### Tuning the strain normal to the plane of Ga2In2SbP3 (Cm) by biaxial strain in the (010) plane

At which biaxial strain in the (010) plane does the strain normal to the plane of Ga2In2SbP3 (Cm) come to −2.0 %, within 0.2 %? We answer this with calculations using PBEsol in VASP. The settings available for the runs were -3, -1.5, +1.5 and +3 %, and no others.

At −1.5 %, the first calculation gives 1.2 %. The value so far is too high. Since a crystal that is stretched in a plane usually gets thinner across it, the next setting should lie on the side that corrects this, so we try +3 %, which gives −2.1 %. The result at +3 %, −2.1 %, is close enough to −2.0 %, and the search ends after two runs. From interpolation between the runs, exactly −2.0 % corresponds to roughly +2.86 %.